Aim: a crystal among 14 films with (11-20) faces with an ionisation energy of 5.15 eV, within 0.05 eV. Method: r2SCAN in the unnamed code, one candidate at a time. Before these calculations, I had relaxed the crystal structures with PBEsol.

Earlier calculations give the following band gap for the candidates.

<table>
<tr><th>candidate</th><th>crystal structure</th><th>film</th><th>band gap (eV)</th></tr>
<tr><td>Zn2CdHgS4(11-20)</td><td>P3m1</td><td>5.9 Å</td><td>2.41</td></tr>
<tr><td>GeSn3C2(11-20)</td><td>P3m1</td><td>7.5 Å</td><td>0.40</td></tr>
<tr><td>In2SbAs(11-20)</td><td>R3m</td><td>11.2 Å</td><td>0.88</td></tr>
<tr><td>Ga2AsN(11-20)</td><td>R3m</td><td>3.6 Å</td><td>2.43</td></tr>
<tr><td>Si2GeC(11-20)</td><td>R3m</td><td>3.4 Å</td><td>0.81</td></tr>
<tr><td>Cd2H2BrClO2(11-20)</td><td>P3m1</td><td>7.4 Å</td><td>3.44</td></tr>
<tr><td>LaCoO3(11-20)</td><td>R-3c</td><td>10.8 Å</td><td>0.31</td></tr>
<tr><td>SiGeSn2(11-20)</td><td>R3m</td><td>6.4 Å, H-capped</td><td>1.33</td></tr>
<tr><td>Al3Ga2SbAs4(11-20)</td><td>R3m</td><td>4.1 Å</td><td>1.93</td></tr>
<tr><td>AlB2AsP2(11-20)</td><td>P3m1</td><td>8.3 Å</td><td>0.20</td></tr>
<tr><td>AlInSbP(11-20)</td><td>R3m</td><td>8.4 Å</td><td>1.14</td></tr>
<tr><td>Sn(11-20)</td><td>R-3</td><td>7.0 Å, H-capped</td><td>0.99</td></tr>
<tr><td>Al4SbP3(11-20)</td><td>R3m</td><td>9.9 Å</td><td>0.56</td></tr>
<tr><td>GaAlAs2(11-20)</td><td>R3m</td><td>10.0 Å</td><td>1.04</td></tr>
</table>

In earlier results for films with (11-20) faces, the ones with a larger band gap have mostly shown a higher ionisation energy. This guides which candidate I try next. The first candidate is GeSn3C2(11-20), which gives 4.55 eV. Since the result falls short of the target, I choose AlInSbP(11-20), with a larger band gap of 1.14 eV. It yields 5.14 eV. This crystal is the one I was looking for, so the search ends here.